Using PBE in VASP, we searched for the pressure giving a lattice parameter a of 5.4000 Å for NiSi2 (fluorite), to within 0.0080 Å. The available runs covered 0, 4, 8, 12 and 16 GPa and no other settings.

The first run, at 0 GPa, gave 5.4434 Å. The value was too high. Since pressure usually shortens the lattice parameters, the next run used 4 GPa, which gave 5.3958 Å.

It was within the tolerance, so the search stopped there. Interpolating between runs, exactly 5.4000 Å would have been reached at about 3.65 GPa.